### Screening crystals of space group Cm for a chosen bulk modulus

There are 12 crystals of space group Cm to choose from. We want a bulk modulus of 63 GPa, with a tolerance of 6 GPa. MACE 0.3.16 computes one candidate at a time with MACE-MPA-0+D3(BJ). The table gives the volume per atom for each candidate. These values come from earlier calculations.

\begin{tabular}{lr}
\hline
candidate & volume per atom (Å³) \\
\hline
Bi2Sb4Te9 & 32.37 \\
Bi2Sb2Te3S3 & 28.83 \\
W4Te3Se5 & 22.30 \\
ZnCdHgTe3 & 32.83 \\
In8Se7S & 29.80 \\
HfIn2GeO7 & 14.33 \\
WSeS & 19.02 \\
Hf2TiVO8 & 13.37 \\
Pt2SnSe3S3 & 21.41 \\
ScAl3O6 & 10.12 \\
Ga3InS4 & 23.36 \\
Zr3Hf3SN6O2 & 12.64 \\
\hline
\end{tabular}

Earlier results for crystals of space group Cm show a pattern. Those with a larger volume per atom mostly have a lower bulk modulus. This guides the choice.

1. First candidate: Hf2TiVO8, with a bulk modulus of 136 GPa.
2. Too high. The next candidate needs a larger volume per atom. We take Ga3InS4, at 23.36 Å³. The result is 33 GPa.
3. A straight line through the last two results puts the target at a volume per atom of about 20.45 Å³. Among those left, Pt2SnSe3S3 comes nearest, at 21.41 Å³. It gives 51 GPa.
4. The linear estimate from the last two results is a volume per atom of about 20.11 Å³. The closest remaining candidate is WSeS, with 19.02 Å³. Its result is 60 GPa.

This matches the target of 63 GPa. The crystal sought is found after four runs.